**Finding the biaxial strain in the (0001) plane at which Ga2AsP (R3m) reaches a wanted volume per atom**

Using VASP with PBEsol, we search for the biaxial strain in the (0001) plane at which the volume per atom of Ga2AsP (R3m) equals 22.02 Å³, allowing 0.05 Å³. Runs can be performed at -1, 0, +1 and +2 %, but not at any intermediate setting.

A first run at 0 % gives 21.34 Å³. Because stretching a crystal usually gives it more volume, a value that is too low points toward +1 %. That run gives 21.67 Å³. A straight line through the last two runs reaches the target at about +2.1 %. The nearest available setting, +2 %, gives 22.01 Å³. This lies within the tolerance, which completes the search.